**Matching a prescribed Young's modulus within crystals of space group Imm2**

Calculations with PBEsol in the unnamed plane-wave code, carried out for one candidate at a time, are used to find which of 11 crystals of space group Imm2 has a Young's modulus of 139 GPa within 20 GPa.

From earlier calculations, the candidates have the following values of formation energy.

| candidate | formation energy (eV/atom) |
|---|---|
| Ga5As2P3 | -0.3663 |
| HfTaMoC3 | -0.5549 |
| Mg2Zn2CdTe5 | -0.5527 |
| Mg2Zn2CdS5 | -1.0176 |
| HfTaVC3 | -0.6771 |
| HfTa2Nb2C5 | -0.7412 |
| Mg2Zn2CdSe5 | -0.8553 |
| Na5LiC6 | 0.2747 |
| Cd4HgS5 | -0.5537 |
| Ga5AsP4 | -0.3870 |
| Hg3TeSeS | -0.1656 |

Earlier results for crystals of space group Imm2 show that those with a higher formation energy mostly have a lower Young's modulus. This trend guides the choice of candidates. Calculated first, HfTaVC3 has a Young's modulus of 508 GPa. Since the result is too high, Hg3TeSeS is chosen next for its higher formation energy (-0.1656 eV/atom). Its calculation yields 37 GPa. By a linear estimate, the target corresponds to a formation energy of about -0.2764 eV/atom. Ga5As2P3, whose formation energy of -0.3663 eV/atom is nearest among the remaining candidates, yields 122 GPa. This crystal thus meets the target of 139 GPa within the tolerance and ends the search after three runs.